### Selecting among crystals of space group P-3m1 that contain carbon by their transverse speed of sound

This page records a search among 10 crystals of space group P-3m1 that contain carbon for a transverse speed of sound of 5.46 km/s (tolerance 0.07 km/s). Each candidate was calculated individually with SevenNet-l3i5 as implemented in SevenNet. The known mean atomic masses of the candidates are as follows.

```
candidate     mean atomic mass (u)
Hf3Nb3Al6C10                    50
HfNb2C3                         67
Hf2TaC3                         96
CaAl2C2                         24
Al2PbC2                         57
Hf4Al2CN                        99
ZrNb3C2N2                       53
HfTaC2                          96
Hf3V3Al6C10                     44
Hf3Ta3Al6C10                    62
```

The selection is guided by earlier results for crystals of space group P-3m1 that contain carbon: in these, a higher mean atomic mass mostly goes with a lower transverse speed of sound.

A first calculation on Hf3Ta3Al6C10 yields 3.59 km/s. To raise the result, a candidate with a lower mean atomic mass is needed. CaAl2C2, at 24 u, gives 5.51 km/s. This crystal meets the target within the tolerance and is the one sought.